### Searching among crystals that contain germanium for a target band gap

The question is which of 12 crystals that contain germanium reaches a band gap of 3.98 eV, to within 0.20 eV. Each candidate is calculated in turn using BLYP in Quantum ESPRESSO 7.5. Before these calculations, the structures were relaxed with a different method, PBE.

Below, the table lists the mean atomic mass of each candidate, which is already known.

| candidate | structure | mean atomic mass (u) |
|---|---|---|
| Ti2TaNbSi2Ge2 | Pmm2 | 71.38 |
| TiGeO4 | F-43m | 30.75 |
| Ti3Co3Si2Ge | P-6 | 49.91 |
| Cd2GeSnO6 | R3 | 51.22 |
| MgGeO3 | R32 | 28.99 |
| GeSnO4 | F-43m | 42.56 |
| Lu2SiGeO7 | Pm | 51.15 |
| Ge4Se3S | Pm-3m | 69.94 |
| GeO2 | R32 | 34.88 |
| Ti2Pt2SiGe | P-4m2 | 97.77 |
| SiGe | I-4m2 | 50.36 |
| SiGeO4 | F-43m | 27.45 |

The next candidate was chosen using a trend from earlier results for crystals that contain germanium: a higher mean atomic mass mostly goes with a smaller band gap. Ti2TaNbSi2Ge2 is calculated first, with a result of 0.00 eV. The value lies below the target. The next candidate, SiGeO4, has a lower mean atomic mass of 27.45 u and gives 4.11 eV. This is within the tolerance, and the search ended after two runs with this crystal.